## Finding the strain along [1-100] under uniaxial stress that gives PtS2 (CdI2 type) a target minimum optical phonon frequency

Here the goal is a minimum optical phonon frequency of 287.53 cm⁻¹ for PtS2 (CdI2 type), to within 0.70 cm⁻¹, by adjusting the strain along [1-100] under uniaxial stress. I did the calculations with PBE+D3(BJ) in GPAW. Runs are only possible at 0, +1, +2 and +3 %, so I'll stick to those.

I started at +3 % and got 277.45 cm⁻¹.

A run at one limit of the range gave a value that is too low. The search can only move inward from there. Next comes +1 %, with a result of 287.31 cm⁻¹. That is within the tolerance, so I stopped there.